### Screening crystals of space group I4_1md for a specified minimum direct gap

One candidate at a time, the minimum direct gap of 10 crystals of space group I4_1md is calculated with HSE06@PBE in GPAW until one comes to 3.002 eV, within 0.100 eV. Geometries were taken from a prior relaxation with PBEsol. The table below lists the mean atomic mass already known for each candidate.

```
candidate	mean atomic mass (u)
SnSiO4	35.13
PtH4	39.82
NbNO	40.97
Ga2TeS2	66.23
GeSnO4	42.56
TaAlO4	45.32
Sb2TeS2	87.05
Ba2S3	74.17
NbN	53.46
PdF4	36.48
```

Among crystals of space group I4_1md, a higher mean atomic mass mostly goes with a smaller minimum direct gap, according to earlier results. The search uses this.

For Sb2TeS2, the first candidate, the minimum direct gap comes out as 1.548 eV.

This is too low, so the next candidate has a lower mean atomic mass: Ga2TeS2, with 66.23 u. It gives 3.029 eV.

It matches the target of 3.002 eV. Search complete after two runs.